The biaxial strain in the (001) plane is to be found at which Sr2HfTiO6 (I4/m) has a mean nearest-neighbour distance of 2.1007 Å, within 0.0020 Å. Calculations are done with PBEsol in VASP 6.6.1. Runs are restricted to the settings 0, +1.2, +2.4 and +3.6 %.

First, 0 % is tried, giving 2.0976 Å. The value so far is too low. Since stretching a crystal usually moves its atoms apart, +2.4 % was run next. It gave 2.1137 Å. The results at 0 % and +2.4 % bracket the target. At +1.2 %, in between, 2.1052 Å is obtained. No setting meets the target. The results for the neighbouring settings 0 % and +1.2 % bracket 2.1007 Å, yet both fall outside the tolerance. 0 % comes closest, at 2.0976 Å. A straight line between the two results reaches the target near +0.5 %.